# Which share of Cl replaced by Br yields the wanted effective electron mass in YTaCl8 (P2)

At what share of Cl replaced by Br does the effective electron mass of YTaCl8 (P2) reach 2.27 mₑ, within 0.04 mₑ? Calculations with LDA in SIESTA answer this. The structures were relaxed beforehand with PBE+D3(BJ). Only 0, 25, 62.5 and 100 % are open to calculation.

The first run, at 25 %, gives 1.94 mₑ. That is too low. One run does not show which way to go, so we try 62.5 %. This gives 1.75 mₑ.

The result moved away from the target, so we reverse and try 0 %. This gives 2.29 mₑ. That is within the tolerance, so no further run is needed. Total: three runs. Between the runs, interpolation gives about 1.4 % for exactly 2.27 mₑ.